For Ta3Sn (Pm-3n), we look for the biaxial strain in the (001) plane that brings the density to 14.643 g/cm³, allowing a tolerance of 0.030 g/cm³. Each run is a PBEsol calculation in VASP 6.6.1. The settings open to us are limited to -1.2, 0, +1.2 and +2.4 %, so only these can be considered.

The first run, at 0 %, gives 15.069 g/cm³. We know that stretching a crystal usually lowers its density. With the current value too high, this points to +2.4 % as the next setting, and the run there gives 14.634 g/cm³. This value is close enough to the target, so the search is finished.